To find the pressure that brings the mean nearest-neighbour distance of HfSiC2 (P3m1) to 1.9363 Å, within a tolerance of 0.0010 Å, a sequence of AM05 calculations was run with ABINIT. Because runs can be performed only at 0, 2, 4 and 6 GPa, the discussion that follows is confined to these settings.

A calculation at 0 GPa provides the starting value of 1.9425 Å. The result so far was too high, and since pressure usually brings the atoms closer together, the next run used 2 GPa, which gave 1.9358 Å. The result is therefore close enough to the target, and the search concluded after two runs. An interpolation between the runs places the exact value of 1.9363 Å at about 1.85 GPa.